We looked for the pressure that brings the band gap of AlGa3O6 (Cm) to 4.61 eV, with a tolerance of 0.02 eV, using HSE06@PBE in GPAW. We did not relax the structures in this step. They had already been relaxed with PBE. Our choice was restricted to the settings we could actually run, which were 0, 2, 4 and 8 GPa.

At 0 GPa, the result is 4.19 eV.

The value from the first run, at the extreme setting, was too low. With only one direction left to go, we moved on to 2 GPa. This run gave 4.30 eV.

Following a straight line through the two latest points, the target should be at roughly 7.6 GPa. At 8 GPa, the closest setting available, we get 4.60 eV.

That is within the tolerance, so the search stops here.

For reference, the following table collects every run described above in the order they were done.

```
pressure (GPa)	band gap (eV)
0	4.19
2	4.30
8	4.60
```